Which of these 10 sheets that contain zinc has an ionisation energy of 7.1 eV, to within 0.1 eV? To find out, we calculate the ionisation energy for one candidate at a time, using PBE+D3(BJ) in VASP.

The table below lists the band gap of each candidate, known from earlier calculations.

```
candidate          form  band gap (eV)
ZnSn2O3    single layer            2.3
MgZnBr4    single layer            3.5
ZnCd3Se4   single layer            2.0
ZnBi2Se4   single layer            0.8
ZnSnBr6        2 layers            1.9
ZnWO4      single layer            3.6
ZnCd3Cl8       2 layers            3.8
ZnGeBr6        2 layers            1.4
ZnPS3          2 layers            2.2
ZnCdCl4        3 layers            3.8
```

Earlier calculations on sheets that contain zinc show a trend that guides our choice: crystals of this kind with a larger band gap mostly have a higher ionisation energy.

Our first choice is ZnCd3Cl8, and the calculation gives 7.9 eV.

To bring the value down, a crystal with a smaller band gap is needed. MgZnBr4, with a band gap of 3.5 eV, gives 7.1 eV.

This matches the target of 7.1 eV, so this crystal is the one we were looking for. The search took two runs.